# The volume per atom of SiSe2 (CdI2 type) as a function of biaxial strain in the (0001) plane: search for the target value

For SiSe2 (CdI2 type), the biaxial strain in the (0001) plane giving a volume per atom of 20.88 Å³ within 0.03 Å³ is located with MACE-MPA-0+D3(BJ) calculations in MACE. Results can be obtained at 0, +0.75, +1.5 and +2.25 % and at no intermediate or additional settings.

The calculation at 0 % yields 20.67 Å³.
It is known that stretching a crystal usually gives it more volume. With the current value too low, +1.5 % was therefore chosen next, and 21.10 Å³ was obtained.
A straight line through the last two runs reaches the target at about +0.73 %. The nearest available setting is +0.75 %, which gives 20.89 Å³.
The target of 20.88 Å³ is thus met within the tolerance, and the search is concluded after three runs.